We next determine the strain along [001] under uniaxial stress that gives CoNiCu4Sn2 (Amm2) a uniaxial stress of -2.512 GPa, within 0.200 GPa, through a series of SevenNet-l3i5 calculations in SevenNet 0.13.0. Runs are available at -2.4, -1.2, +1.2 and +2.4 % and at no other settings.

Beginning at -1.2 %, we find -1.245 GPa. The value so far is too high. Since more stretching needs more tensile stress, the next run moved to -2.4 %, which gave -2.596 GPa. That result lies within the tolerance, and no further runs were needed. The search took two runs in total.